At which biaxial strain in the (100) plane does the effective hole mass of SiSn3O8 (Cmmm) reach 1.66 mₑ, within 0.01 mₑ? Calculations with BLYP in VASP should answer this. Relaxation of the structures was done separately, with PBE. Only a fixed set of settings can be run here: 0, +1, +2 and +3 %.

At 0 %, the result is 1.62 mₑ. We started at the end of the range, and the result came out too low. That leaves settings on one side only. Next is +1 %, which gives 1.66 mₑ. This meets the target, and we stop.